To find the strain along [001] under uniaxial stress that gives Al4GaAs5 (Cm) a minimum direct gap of 1.529 eV within 0.007 eV, I ran a series of PBEsol calculations with GPAW. I could run the calculations only at the following settings: -3, -2, -1 and 0 %.

My first calculation was made at 0 % and gave 1.541 eV. At the extreme setting used first, the result came out too high. This left settings on one side only, and the following run, at −1 %, gave 1.508 eV. The search ended without a match. The target of 1.529 eV falls between the results for the neighbouring settings −1 % and 0 %, but both lie outside the tolerance. I report 0 % as the closest, at 1.541 eV, and linear interpolation places the target near −0.4 %.